Calculations with PBEsol in Quantum ESPRESSO determine the biaxial strain in the (0001) plane that brings the lattice thermal conductivity at 300 K of AlN (wurtzite) to 346.68 W/(m K) within 3.00 W/(m K). Only the settings -2.25, -1.5, -0.75 and 0 % are available for runs.

The first run, at 0 %, gives 305.87 W/(m K).

With the value from the extreme setting too low, the search moves inward to -1.5 %, which gives 345.23 W/(m K).

The search is complete after two runs, as this result lies within tolerance.